## Target density of Al2AsPO8 (I-4): scan over biaxial strain in the (001) plane

The question was at which biaxial strain in the (001) plane the density of Al2AsPO8 (I-4) would come to 2.484 g/cm³, with a tolerance of 0.008 g/cm³. Calculations with PET-MAD-S 1.6 in UPET were used to answer it. Only the settings -1.2, 0, +1.2 and +2.4 % were accessible to the calculations.

We started at 0 %, which gave 2.501 g/cm³. The next setting followed from physics: stretching a crystal usually lowers its density. As the value was too high, we ran +1.2 %, which gave 2.461 g/cm³. The search ended without a match. Between 0 % and +1.2 %, which are neighbours among the available settings, the result crossed 2.484 g/cm³, yet neither value was close enough. Of the two, 0 % was closer with 2.501 g/cm³. Interpolating linearly gave an estimate of about +0.5 %.